At which biaxial strain in the (11-20) plane does La2I3Br3 (P-6) reach a minimum direct gap of 2.57 eV, within 0.01 eV? This is answered with PBEsol calculations in SIESTA. Only the settings -3, -2, -1 and 0 % are available for calculation.

The search starts at -3 %, which gives 2.40 eV. A value that is too low at the end of the range leaves only one direction open. This was the case for the first run. The next run used -2 %. The calculation gave 2.46 eV. The last two runs, joined by a straight line, point to about -0.2 %. The closest available setting, 0 %, gives 2.57 eV. The deviation from 2.57 eV is within the tolerance. In total, the search took three runs.